Finding the share of Si replaced by Hf that gives Si3Ge3N8 (C2) the wanted formation energy

This search concerns Si3Ge3N8 (C2). We want the share of Si replaced by Hf at which its formation energy is -0.8684 eV/atom, within 0.0060 eV/atom. All runs use LDA in Quantum ESPRESSO. You can run the calculation at 0, 33.3, 66.7 and 100 %, but at no other setting.

First we calculate at 33.3 %. This gives -0.8845 eV/atom. This falls short of the target. One point is not enough to choose a direction. At 66.7 % we get -0.9786 eV/atom.

The last step went the wrong way. So we try 0 %, on the other side. This gives -0.8692 eV/atom. This is close enough to -0.8684 eV/atom. We stop after three runs.